Find which of 8 crystals of space group R-3m that contain carbon has a lattice parameter c within 0.0900 Å of 15.7095 Å. Each candidate is calculated in turn, using LDA in ABINIT. The mean atomic mass, already known for each candidate, is listed below.

| candidate | mean atomic mass (u) |
|---|---|
| TiTaC2 | 63 |
| C | 12 |
| TaNbC2 | 74 |
| SiC | 20 |
| ZrTaC2 | 74 |
| Zr2CN | 52 |
| Zr2CO | 53 |
| Zr2PC | 56 |

We are guided by earlier results for crystals of space group R-3m that contain carbon: where the mean atomic mass is higher, the lattice parameter c is mostly smaller. We begin with Zr2CN, which gives 15.8902 Å. Since the value exceeds the target, we choose a higher mean atomic mass: Zr2CO (53 u), which gives 15.9538 Å. Zr2CO does not follow the rule of thumb: its result lies further from the target. Other factors besides the mean atomic mass matter, and we continue. Since the value exceeds the target, we choose a higher mean atomic mass: Zr2PC (56 u), which gives 17.6843 Å. The result for Zr2PC moved away from the target, against the rule of thumb, so the mean atomic mass is not all that counts. The search continues. Since the value exceeds the target, we choose a higher mean atomic mass: ZrTaC2 (74 u), which gives 15.7119 Å. The result agrees with the target of 15.7095 Å within the tolerance, so this is the crystal sought.